The question is at which biaxial strain in the (0001) plane the minimum direct gap of NaLiTaNbO6 (R3) reaches 3.03 eV, within 0.01 eV, and PBE calculations in VASP are used to find it. We can run the calculation at 0, +1.2, +2.4 and +3.6 % and at no other setting.

A first calculation at 0 % comes out at 3.25 eV. The first run used the setting at the very end of the range, and its result was too high, so the search continued with the settings on the only side left, beginning with +1.2 %. It gave 3.18 eV. From a straight line through the last two runs, the target should be met at around +3.8 %. The closest setting is +3.6 %, and it gives 3.03 eV. This is close enough to the target of 3.03 eV, and the search ends after three runs.